Search over biaxial strain in the (0001) plane for Co2Ni3Cu2 (R3m), target volume per atom 11.016 Å³ within 0.020 Å³, using MACE-MPA-0 in MACE. Runs are possible only at -3, -2, -1 and 0 %.

First run at 0 %: 11.187 Å³. The result so far is too high, and stretching a crystal usually gives it more volume. -1 % is therefore next and gives 11.027 Å³. That meets the target of 11.016 Å³ within tolerance after two runs. Search complete.